Which of 8 crystals that contain selenium has a maximum zone-centre phonon frequency without LO shift of 307.0 cm⁻¹, within 7.0 cm⁻¹? The maximum zone-centre phonon frequency without LO shift is calculated for one candidate at a time. The calculations use vdW-DF-cx in VASP 6.6.1. The table below shows the volume per atom for each candidate. These values come from earlier calculations.

| candidate | volume per atom (Å³) |
|---|---|
| HgSe (zinc blende) | 29.423 |
| SiSe2 (CdI2 type) | 21.323 |
| ZrSe2 (CdI2 type) | 24.582 |
| SnPbSeS (R3m) | 26.213 |
| GaInSe2 (P4/mmm) | 22.777 |
| MgSe (wurtzite) | 26.413 |
| WSe2 (P6_3/mmc) | 20.198 |
| InSe (rock salt) | 24.853 |

Earlier results for crystals that contain selenium show a trend. Those with a larger volume per atom mostly have a lower maximum zone-centre phonon frequency without LO shift. This guides the choice.

Start with HgSe. The calculation gives 123.8 cm⁻¹. That is too low. So the next crystal should have a smaller volume per atom. The choice is InSe, with a volume per atom of 24.853 Å³. It gives 101.6 cm⁻¹. Against the rule of thumb, InSe moved the result away from the target. The volume per atom is not the only factor. The search continues. To bring the result up, a candidate with a smaller volume per atom is needed. The next calculation is for WSe2, with a volume per atom of 20.198 Å³, and gives 304.0 cm⁻¹. The value lies within the tolerance. The crystal we wanted has been found.